# Workflow record: volume per atom of Si2Ge2Sn (Cm) controlled by biaxial strain in the (001) plane

Runs with PBEsol in GPAW 26.7.0 were made to find the biaxial strain in the (001) plane at which Si2Ge2Sn (Cm) had a volume per atom of 23.88 Å³, within 0.02 Å³. The workflow allowed runs at 0, +0.5, +1 and +1.5 % and at no other settings.

At 0 %, the first run gave 23.74 Å³. At this point the result was too low. It is known that stretching a crystal usually gives it more volume. The search therefore moved to +0.5 %, which gave 23.89 Å³. This met the tolerance, and no further runs were needed. In total, two runs were made.